**Searching crystals with the zinc-blende structure for a target elastic constant C12**

Target: an elastic constant C12 of 45.1 GPa, within 5.0 GPa. The candidates are 11 crystals with the zinc-blende structure. Their elastic constant C12 is calculated one by one with MACE-MPA-0 in MACE. The volume per atom of every candidate is known from earlier calculations. It is listed below.

| candidate | volume per atom (Å³) |
|---|---|
| SnC | 16.07 |
| CuBr | 23.72 |
| ZnTe | 29.86 |
| TiC | 13.08 |
| NbC | 14.15 |
| AlAs | 23.37 |
| AlP | 20.68 |
| ZnO | 12.43 |
| AlN | 10.71 |
| GePb | 32.15 |
| CdS | 26.30 |

Earlier results cover crystals with the zinc-blende structure. In them, a lower elastic constant C12 usually accompanies a larger volume per atom. That trend guides which candidate comes next. TiC is calculated first. Its elastic constant C12 is 172.0 GPa. This lies above the target. The search moves to a larger volume per atom. The candidate is ZnTe (29.86 Å³), and it gives 38.0 GPa. The result is below the target. So a crystal with a smaller volume per atom comes next: CdS, at 26.30 Å³. It yields 47.0 GPa. This crystal is the one sought. The search ends.